# The density of states near the Fermi level of crystals that contain zinc: a search for a given value

To find a crystal among 8 crystals that contain zinc with a density of states near the Fermi level of 0.175 states/eV per atom, within 0.010 states/eV per atom, the candidates were calculated one by one with PBEsol+D3(BJ), using GPAW. Relaxation of the crystal structures had been carried out beforehand with PBEsol.

The following table lists the known mean atomic mass of each candidate.

| candidate | structure | mean atomic mass (u) |
|---|---|---|
| ZnCd2Ge | F-43m | 91 |
| ZnAg2Ge | F-43m | 88 |
| Na2ZnGe | F-43m | 46 |
| ZnSiAs2 | R3m | 61 |
| ZnTe | rock salt | 96 |
| ZnSiP2 | R3m | 39 |
| Zn2Al5Cu3 | Cm | 46 |
| Zn3SbP | Pmm2 | 70 |

For crystals that contain zinc, a higher mean atomic mass had mostly coincided with a higher density of states near the Fermi level in earlier results, so candidates were selected with this in mind. For the first candidate, ZnSiAs2, the calculation gave a density of states near the Fermi level of 0.158 states/eV per atom. The result was too low. A candidate with a higher mean atomic mass was therefore chosen, Zn3SbP at 70 u, and it gave 0.177 states/eV per atom. This crystal met the target within the tolerance, which concluded the search after two runs.